Target ionisation energy within a set of films that contain carbon

This section searches 8 films that contain carbon for one with an ionisation energy of 5.6 eV within 0.1 eV. Each candidate's ionisation energy is calculated in turn with PBE, using ABINIT. Earlier calculations give the following values of band gap for the candidates.

```
candidate,crystal structure,film,band gap (eV)
CaSc2CO2(100),I4/mmm,3.9 Å,0.53
SiC(110),zinc blende,"10.8 Å, H-capped",1.82
Al4C3(10-11),R-3m,8.7 Å,1.43
Al2CO(11-20),P-6m2,5.2 Å,1.74
SiSnC2(11-20),R3m,5.0 Å,0.18
HfC(0001),P6_3/mmc,9.3 Å,0.46
ZrSiC2(10-10),P6_3mc,5.9 Å,0.82
KCaCO3F(11-20),P-6m2,7.7 Å,3.81
```

The choice is guided by earlier results for films that contain carbon, in which a larger band gap usually accompanies a higher ionisation energy.

1. The search starts with HfC(0001), which gives 4.0 eV.
2. The value falls short of the target, so the next candidate should have a larger band gap. SiC(110), at 1.82 eV, gives 5.1 eV.
3. This is too low, so a crystal with a larger band gap comes next: KCaCO3F(11-20), whose band gap is 3.81 eV. It gives 5.7 eV.

With this the search is complete after three runs: this is the crystal required.